The workflow varies the share of N replaced by S for NbMoN2 (Imm2). It stops when the calculated lattice parameter b is within 0.007 Å of 11.692 Å. All runs use SevenNet-l3i5 in SevenNet 0.13.0. Only the settings 0, 6.25, 12.5 and 25 % are available for runs.

At 6.25 %, the first run gives 11.775 Å. The target is lower than this result. A second point is needed to find the direction. At 12.5 %, the value is 11.799 Å. The last step increased the distance to the target. The next setting, 0 %, lies on the other side. The calculation gives 11.695 Å. The target of 11.692 Å is reached within the tolerance. The search stops after three runs.